Here we search for the number of layers at which the work function of PdAs2 (I4/mmm) equals 4.591 eV to within 0.006 eV, using rev-vdW-DF2 in VASP. We took structures that had already been relaxed with PBE+D3(BJ). We can only run the calculation at 1, 2, 3 and 5 layers.

The starting point is 2 layers, with a result of 4.681 eV. That is too high, and one run does not tell us which way to go, so we try a second run at 5 layers. It gives 4.713 eV. This went in the wrong direction, so we switch to 1 layer on the other side, which gives 4.590 eV. This is close enough to the target of 4.591 eV, and the search ends after three runs.

Here is a summary of all the runs above, listed in the order we ran them.

```
layers  work function (eV)
2                    4.681
5                    4.713
1                    4.590
```